The mean nearest-neighbour distance of TiNiSi (Pnma) as a function of biaxial strain in the (100) plane

At what biaxial strain in the (100) plane is the mean nearest-neighbour distance of TiNiSi (Pnma) equal to 2.380 Å, within 0.002 Å? We settle this with PBE calculations in VASP 6.6.1. Only the settings -1.5, 0, +1.5 and +3 % can actually be computed here.

At +1.5 %, the first result is 2.423 Å. The current value is too high. From physics, stretching a crystal usually moves its atoms apart, so the search moves on to 0 %. The result is 2.401 Å. From a linear estimate, the target should lie near -1.4 %. The closest setting available is -1.5 %, giving 2.380 Å. This is within the tolerance, and no further runs are needed.